A screen of crystals of space group P-3m1 by density

The question is which of 13 crystals of space group P-3m1 has a density of 6.0 g/cm³, within 0.1 g/cm³. The density is calculated with r2SCAN+D3(BJ) in VASP 6.6.1, one candidate at a time.

Known values of mean atomic mass for the candidates are as follows.

\begin{tabular}{lr}
\hline
candidate & mean atomic mass (u) \\
\hline
Hf2SeS3 & 88.7 \\
Hf2Se3S & 104.3 \\
In2Se2S & 83.9 \\
Mo2SeS3 & 61.2 \\
TiSeS & 53.0 \\
HfSnSe2S2 & 86.5 \\
MoSeS & 69.0 \\
WMoS4 & 68.0 \\
HfTeSe & 128.4 \\
HfSeS & 96.5 \\
ZrSeS & 67.4 \\
PtSn3S8 & 67.3 \\
TiSnSe4 & 80.4 \\
\hline
\end{tabular}

For crystals of space group P-3m1, earlier results link a higher mean atomic mass with a higher density in most cases, which indicates where to look next.

Calculation starts with Hf2Se3S, whose density comes out at 7.1 g/cm³. This is too high, so a crystal with a lower mean atomic mass is next: TiSnSe4, with 80.4 u. It gives 5.5 g/cm³. From a linear estimate, the target should correspond to a mean atomic mass of about 87.9 u. Next is Hf2SeS3, whose mean atomic mass of 88.7 u is nearest to that, giving 6.4 g/cm³. A straight line through the last two results puts the target at a mean atomic mass of about 85.0 u. Of the remaining candidates, In2Se2S comes nearest with 83.9 u and gives 5.6 g/cm³. Joining the last two points by a straight line gives about 86.3 u as the mean atomic mass for the target. Among those left, HfSnSe2S2 at 86.5 u is nearest, with a result of 6.0 g/cm³. This crystal meets the target of 6.0 g/cm³, so the search ends after five runs.